This search looks for the pressure at which the volume per atom of TaCo3 (Cu3Au type) comes to 11.47 Å³, to within 0.01 Å³. PET-MAD-S 1.6 calculations, run in UPET. Only 0, 1.5, 3 and 4.5 GPa are open for calculation.

At 0 GPa the result is 11.68 Å³. As pressure lowers the volume per atom, a value that is too high calls for a step toward 1.5 GPa. That run gives 11.61 Å³. Drawing a line through the last two results gives about 4.5 GPa. At 4.5 GPa the result is 11.47 Å³. This is within tolerance of the target, so the search ends.